For LaMnGe (P4/nmm), the question was which strain along [001] under uniaxial stress would bring the maximum atomic spin moment to 1.979 μB, within 0.005 μB. Runs with PBEsol in VASP 6.6.1 were made to settle it. The available settings were -2, -1, 0, +1 and +2 %, and no calculations were made between or beyond them.

Starting at 0 %, we found 1.990 μB.
As the first value was too high and its trend unknown, a second run was made at +2 %, which gave 2.021 μB.
From the last two runs, a linear estimate put the target at about −0.7 %. The nearest setting we could use was −1 %. It gave 1.966 μB.
The runs for −1 % and 0 %, neighbours among the available settings, lay on either side of 1.979 μB. Both were outside the tolerance, so no setting was found. The nearer result was 1.990 μB for 0 %. Along a straight line between the two results, the target would have been reached at about −0.5 %.